At which pressure does the lattice parameter c of In2Ag2Au (Aea2) come to 9.4589 Å, within 0.0200 Å? This was answered with PBEsol calculations in VASP 6.6.1. Runs were possible only at 0, 2, 4 and 8 GPa.

The first run, at 0 GPa, gave 9.5740 Å. The value so far was too high. Since pressure usually shortens the lattice parameters, the next run used 2 GPa, which gave 9.4727 Å. As this lay within the tolerance, the search stopped here, having used two runs.